# A crystal with a chosen density of states near the Fermi level among crystals that contain tantalum

Task: among 9 crystals that contain tantalum, find one with a density of states near the Fermi level of 0.67 states/eV per atom, within 0.01 states/eV per atom. Method: PBE. Program: VASP. One candidate per run.

Table: mean nearest-neighbour distance for each candidate, from earlier calculations.

```
candidate    structure  mean nearest-neighbour distance (Å)
Ta2Nb2MoC5        Imm2                                2.220
Ta2NbSi4Ge2         C2                                2.601
TaWAs4            Cmmm                                2.772
ZrHfTaNb2N5       Imm2                                2.213
Ta2WN3             P-6                                2.082
Ta4Nb2N3          C2/m                                2.158
TaFeN2           P-6m2                                2.172
TaNbGe2           R-3m                                2.628
TaNbWC3           I4mm                                2.197
```

For crystals that contain tantalum, earlier results link mean nearest-neighbour distance and density of states near the Fermi level. A larger mean nearest-neighbour distance mostly comes with a higher density of states near the Fermi level. The choice below follows this.

1. The first candidate, Ta4Nb2N3, gives 0.38 states/eV per atom.
2. This is too low. The next choice is TaNbGe2, whose mean nearest-neighbour distance is larger, at 2.628 Å. It gives 0.68 states/eV per atom.

It meets the target of 0.67 states/eV per atom within the tolerance. The search stops after two runs.